## Locating a wanted density among crystals that contain calcium

One candidate at a time, calculations with PBEsol in the unnamed code determine the density until one of 10 crystals that contain calcium gives 5.260 g/cm³ within 0.100 g/cm³. The following table lists the mean atomic mass of each candidate, which is already known.

```json
[
  {"candidate": "Ca2AuN (Cmcm)", "mean atomic mass (u)": 73},
  {"candidate": "CaCdAsH (P4/mmm)", "mean atomic mass (u)": 57},
  {"candidate": "CaCd2 (P6_3/mmc)", "mean atomic mass (u)": 88},
  {"candidate": "CaMgSi2Ge2 (R3m)", "mean atomic mass (u)": 44},
  {"candidate": "CaTi2PbO6 (I-42m)", "mean atomic mass (u)": 44},
  {"candidate": "CaAu5 (F-43m)", "mean atomic mass (u)": 171},
  {"candidate": "Ca3Ag3AsP2 (P3)", "mean atomic mass (u)": 65},
  {"candidate": "Ca3ZrOsO7 (I4mm)", "mean atomic mass (u)": 43},
  {"candidate": "Ca6GeSnO2 (P4/mmm)", "mean atomic mass (u)": 46},
  {"candidate": "CaMgSi2P4 (I-4)", "mean atomic mass (u)": 31}
]
```

The search relies on a trend from earlier results for crystals that contain calcium: where the mean atomic mass is higher, the density is mostly higher as well. Ca2AuN comes first and gives 6.320 g/cm³. Too high. A candidate with a lower mean atomic mass follows, namely CaCdAsH at 57 u, and yields 4.886 g/cm³. A straight line through the last two results reaches the target at a mean atomic mass near 61 u. Nearest among those left is Ca3Ag3AsP2 (65 u), with a result of 5.463 g/cm³. After three runs, the search stops with no crystal found. The results and the guiding rule give the wanted crystal a mean atomic mass between 57 u and 65 u, yet none of the untried candidates lies there. Ca3Ag3AsP2 comes closest, with 5.463 g/cm³.